Finding the strain along [0001] under uniaxial stress that gives ScAlN2 (P3m1) the wanted minimum direct gap

I want to know at which strain along [0001] under uniaxial stress the minimum direct gap of ScAlN2 (P3m1) comes to 3.858 eV, within 0.009 eV. To find out, I run LAK calculations in VASP. Before these calculations, I relaxed the crystal structures with r2SCAN. The settings at which I am able to carry out runs are -0.75, 0, +0.75 and +1.5 %.

A run at 0 % comes first, and it yields 3.798 eV. The value is too low. With only one run I cannot tell in which direction to move, so I try -0.75 % next and obtain 3.858 eV. With 3.858 eV at -0.75 %, the target of 3.858 eV is met after two runs.